Finding the pressure that gives Al2GaB3N6 (P3m1) a chosen volume per atom

This section determines the pressure that brings the volume per atom of Al2GaB3N6 (P3m1) to 7.925 Å³ within 0.010 Å³. The calculations use r2SCAN+rVV10 in VASP. The setting must come from the list 0, 2, 4 and 6 GPa, as these are the only values at which a run is possible.

At 0 GPa, the starting point, the calculation yields 8.192 Å³.

The value so far is too high. Since pressure lowers the volume per atom, the next run moves to 4 GPa, which gives 8.008 Å³.

Drawing a straight line through the last two results, we expect the target at about 5.8 GPa. The nearest setting we can use is 6 GPa, which yields 7.928 Å³.

This meets the target 7.925 Å³ within the tolerance and ends the search after three runs.